## Strain along [010] under uniaxial stress as a means of setting the density of CdPb5Te6 (C2/m)

This study identifies, by calculation, the strain along [010] under uniaxial stress required for the density of CdPb5Te6 (C2/m) to equal 7.630 g/cm³ within 0.009 g/cm³. All runs use PBE as implemented in the unnamed code. The settings considered here are limited to 0, +1.5, +3 and +4.5 %.

An initial run at +1.5 % yields 7.688 g/cm³. The result to date is too high. It is established that stretching a crystal usually lowers its density, so the search continues with +3 %, for which a value of 7.647 g/cm³ is obtained. The last step went the right way but stopped short of the target, so +4.5 % is tried next, returning 7.602 g/cm³. The search terminates without success. The settings +3 % and +4.5 %, which are neighbours in the available range, bracket 7.630 g/cm³ without either meeting the tolerance. Of these, +3 % comes closest, with 7.647 g/cm³, and linear interpolation suggests approximately +3.6 %.